For SiO2 (P3_221), the pressure was sought at which the volume per atom equalled 12.0 Å³ to within 0.1 Å³. The runs used mBEEF in VASP 6.6.1. The workflow allowed runs at 0, 4, 8 and 12 GPa and at no other settings.

A first calculation was made at 0 GPa. The result was 13.0 Å³. The current value was too high, and pressure lowers the volume per atom. Accordingly, 8 GPa was chosen as the next setting. Its run gave 11.2 Å³.

A linear estimate from the last two runs put the target at about 4.4 GPa, so the next run was made at the nearest available setting, 4 GPa. It gave 11.9 Å³. This value was accepted as within the tolerance, which ended the search.

The table below lists every run described above, in the order in which it was carried out.

```
pressure (GPa)	volume per atom (Å³)
0	13.0
8	11.2
4	11.9
```